I used HSE06@PBE in GPAW to find which of 13 crystals that contain magnesium reaches a band gap of 1.80 eV. The tolerance was 0.10 eV, and each run covered one candidate. The structures were not relaxed with the method used here. That step was done with PBEsol. This table lists the known mean atomic mass of every candidate.

| candidate | structure | mean atomic mass (u) |
|---|---|---|
| MgZnGe2O6 | Cm | 33.09 |
| MgZnO2 | Cmmm | 30.42 |
| Mg2Cd2Te3Se | Fmm2 | 91.90 |
| MgHgTeSe | R3m | 107.87 |
| Mg5ZnS6 | C2/m | 31.61 |
| MgCdTe2 | R3m | 97.98 |
| RbLuMg4Sb4 | P2/m | 84.47 |
| MgPbSeS | P-6m2 | 85.63 |
| MgHfS3 | P4mm | 59.80 |
| Mg2ZnO3 | C2/m | 27.00 |
| BaCaMg4As4 | P2/m | 57.43 |
| Ba3MgSn4O12 | Pmm2 | 55.16 |
| MgHgTeSe | Pmm2 | 107.87 |

Earlier results for crystals that contain magnesium show that those with a higher mean atomic mass mostly have a smaller band gap. I used that to choose among the candidates.

1. MgZnO2 came first. Its band gap is 3.76 eV.
2. Too high, so I picked RbLuMg4Sb4, whose mean atomic mass is higher at 84.47 u. Its result is 0.77 eV.
3. A straight line through the last two results puts the target at a mean atomic mass of about 65.85 u. MgHfS3 comes nearest among those left, at 59.80 u. It gives 1.81 eV.

That matches the target of 1.80 eV. The search ends with this crystal, after three runs.